This memo tracks a search: for SnPbO2 (P4mm), what number of layers brings the energy above the bulk to 0.74 J/m² within 0.01 J/m²? Each run uses rev-vdW-DF2 in VASP. We can run the calculations at 1, 2, 3 and 4 layers and at no other settings.

We start at 2 layers and get 0.56 J/m². Since the result is too low and a single run gives no direction, we add a run at 3 layers, which gives 0.66 J/m². Still short of the target after a step in the right direction, we continue to 4 layers, which gives 0.74 J/m². Good enough: it is inside the tolerance band around 0.74 J/m², so no further runs are needed.